## Searching crystals of space group P-6m2 that contain ruthenium for a target Fermi velocity

Which of these 14 crystals of space group P-6m2 that contain ruthenium reaches a Fermi velocity of 3.4 ×10⁵ m/s, to within 0.1 ×10⁵ m/s? To find out, we run PBEsol calculations in VASP, one crystal after another.

Here is the volume per atom for each candidate, as found in earlier calculations.

```
candidate  volume per atom (Å³)
PtRu3                      13.8
Al3Ru                      15.1
Co2NiRu                    11.2
NiPtRu2                    13.2
CoNiRu2                    11.9
CoIrRu2                    12.9
ZrRuN2                     10.8
NiRu3                      12.7
NiRu2Mo                    13.2
NiIrRu2                    12.9
NbRuCN                     11.8
Cu3Ru                      12.1
RhRu3                      13.4
Co3Ru                      11.2
```

Previous results for crystals of space group P-6m2 that contain ruthenium show Fermi velocity mostly increasing with volume per atom, so the candidates are chosen with that in mind.

We start with RhRu3, which gives 5.5 ×10⁵ m/s. Too high, so we pick a candidate with a smaller volume per atom. ZrRuN2 has 10.8 Å³ and gives 2.8 ×10⁵ m/s. Below target. Going to a larger volume per atom, we calculate CoNiRu2 (11.9 Å³) and get 3.4 ×10⁵ m/s. That matches 3.4 ×10⁵ m/s within the tolerance, so this crystal is the one, found after three runs.